What pressure brings the change in volume per atom of NaLiTa2S6 (R32) to a target value

Here the goal is a change in volume per atom of -5.091 % for NaLiTa2S6 (R32), within 0.500 %, and the setting to vary is pressure. All runs use PET-OMAD-S+D3(BJ) in UPET 0.3.1. Settings other than 5, 10, 15 and 20 GPa could not be run, so only those values are covered.

First try: 20 GPa, which gives -16.307 %. With the first run at the end of the range already too low, the search could only move one way. Running 15 GPa gave -13.204 %.

From a linear estimate through the last two runs, the target should be near 1.9 GPa. The closest available setting, 5 GPa, gives -5.415 %. Close enough: the result is within tolerance, and three runs were needed in total.